The aim is to find the biaxial strain in the (0001) plane at which the minimum direct gap of Na3ICl2 (P-3m1) reaches 2.84 eV, within 0.01 eV. Calculations with PBEsol in FLEUR are used to answer this. The crystal structures were relaxed beforehand with a different method, PBE. Calculations are available only at the settings 0, +0.8, +1.6 and +2.4 %.

A first calculation at +1.6 % gives a value of 2.94 eV. The first result exceeds the target. To learn which way the value changes, a second run is made at 0 %, and it yields 2.85 eV. This meets the target of 2.84 eV within the tolerance, and the search concludes after two runs.